This search runs through 8 crystals of space group Pm-3m that contain phosphorus, one calculation at a time, until one has a heat capacity at 300 K of 24.0 J/(K·mol of atoms), within 0.1 J/(K·mol of atoms). All calculations use PBEsol in Quantum ESPRESSO. Here is the volume per atom for each candidate, as found in earlier calculations.

\begin{tabular}{lr}
\hline
candidate & volume per atom (Å³) \\
\hline
Sc4Sb3P & 22.9 \\
La4PSe3 & 27.1 \\
La4As3P & 28.1 \\
Zr4PN3 & 13.4 \\
Sc4SbP3 & 19.7 \\
Sc4As3P & 19.4 \\
La4AsP3 & 27.2 \\
Sc4AsP3 & 18.5 \\
\hline
\end{tabular}

Earlier results for crystals of space group Pm-3m that contain phosphorus show that those with a larger volume per atom mostly have a higher heat capacity at 300 K as well. This trend guides the choice among the candidates.

First in line is La4PSe3, with a result of 24.7 J/(K·mol of atoms).

The result is above the target. Turning to a crystal with a smaller volume per atom, we pick Sc4Sb3P (22.9 Å³) and get 24.0 J/(K·mol of atoms).

With this, the target of 24.0 J/(K·mol of atoms) is met within the tolerance, and the search among the crystals is over.